The task was to find, by calculation with PBE in VASP 6.6.1, the pressure at which Ba2SrO3 (P-3m1) has a mean nearest-neighbour distance of 2.7222 Å within 0.0020 Å. I should say that runs are possible at 0, 1, 2, 3 and 4 GPa and at nothing in between.

Starting at 4 GPa, the result was 2.6774 Å. Up to now the value is too low. It is known that pressure usually brings the atoms closer together. Following that, the search moves on to 2 GPa, where the result is 2.6988 Å.

Drawing a straight line through the last two results puts the target at roughly -0.2 GPa. The closest setting I could use was 0 GPa, and it gave 2.7229 Å. That meets the target within the tolerance, so there was no need to go further. In all, the search used three runs.